# Which pressure gives AlGa2AsP2 (P3m1) the density we want?

I want the density of AlGa2AsP2 (P3m1) to come to 4.233 g/cm³, within 0.020 g/cm³, and I search for the pressure that achieves this with PBEsol calculations in Quantum ESPRESSO. Keep in mind that the calculations cover just 0, 2, 4 and 6 GPa. Values in between were not computed.

The first calculation is at 0 GPa. It gives 3.993 g/cm³.

With the value too low, I look at what we know: pressure raises the density. This points me to 2 GPa, and that run gives 4.089 g/cm³.

I moved in the right direction but fell short, so the next run is at 4 GPa, further on. It gives 4.179 g/cm³.

By a straight line through the two most recent points, the target lies at about 5.2 GPa. At 6 GPa, the closest setting I can use, I get 4.263 g/cm³.

No setting reaches the target within the tolerance. The neighbouring settings 4 GPa and 6 GPa give results on either side of 4.233 g/cm³, but neither is close enough. The closest is 6 GPa, with 4.263 g/cm³. A straight line between the two results reaches 4.233 g/cm³ at about 5.3 GPa.